Finding the biaxial strain in the (001) plane that gives Sr2HfTiO6 (I4/m) the right volume per atom

The question is which biaxial strain in the (001) plane gives Sr2HfTiO6 (I4/m) a volume per atom of 12.395 Å³, within a tolerance of 0.020 Å³. Each step is a calculation with PBEsol, carried out in VASP 6.6.1. Because runs can only be performed at -1.5, -1, -0.5 and 0 %, the question comes down to choosing among these settings.

A first calculation at 0 % yields 12.612 Å³. So far the result is too high. Physics offers a guide here: stretching a crystal usually gives it more volume. Following that hint, the next run uses −1 % and yields 12.441 Å³. A linear estimate from the last two runs points to roughly −1.27 %, so the next run uses the nearest available setting, −1.5 %, and yields 12.357 Å³. The search closes without a match. The target of 12.395 Å³ lies between the results for −1.5 % and −1 %, two adjacent settings, but both miss by more than the tolerance allows. Of the pair, −1.5 % comes nearest with 12.357 Å³. Interpolating linearly between them puts the target at about −1.27 %.